# The entropy at 298 K of MgB2 (P6/mmm) and the share of Mg replaced by Hf that delivers it

At what share of Mg replaced by Hf does the entropy at 298 K of MgB2 (P6/mmm) reach 11.27 J/(K·mol of atoms), to within 0.10 J/(K·mol of atoms)? Calculations with PBEsol in VASP 6.6.1 answer the question. The calculations can only be run at a fixed set of settings, however: 0, 33.3, 66.7 and 100 %.

The opening run is made at 100 % and returns 13.78 J/(K·mol of atoms). The search began at an extreme setting, and the result came out too high. That leaves settings on one side only. Trying 33.3 % next gives 12.80 J/(K·mol of atoms). The direction was right but the step too short, so the next run goes further, to 0 %, and yields 11.29 J/(K·mol of atoms). Close enough to the target of 11.27 J/(K·mol of atoms), that result ends the search.